At which thickness of a film with (0001) faces does the work function of Zr3CN (R-3) come to 4.630 eV, within 0.007 eV? We determine this with PBEsol in VASP. Calculations are possible at 5.3, 10.5, 15.8 and 21.1 Å and at no intermediate or further settings.

Our first run uses 21.1 Å and returns 4.665 eV.

A first result above the target at the outermost setting leaves only one direction open. The search therefore turns to 15.8 Å and finds 4.643 eV.

The result approaches the target but does not reach it. A run further on, at 5.3 Å, gives 4.514 eV.

Between 5.3 Å and 15.8 Å the result passes the target, so we run at 10.5 Å next. This gives 4.626 eV.

This lies within the tolerance of the target, so the search ends.

For reference, the table below collects every run from the preceding paragraphs in chronological order.

```json
[
  {"thickness (Å)": 21.1, "work function (eV)": 4.665},
  {"thickness (Å)": 15.8, "work function (eV)": 4.643},
  {"thickness (Å)": 5.3, "work function (eV)": 4.514},
  {"thickness (Å)": 10.5, "work function (eV)": 4.626}
]
```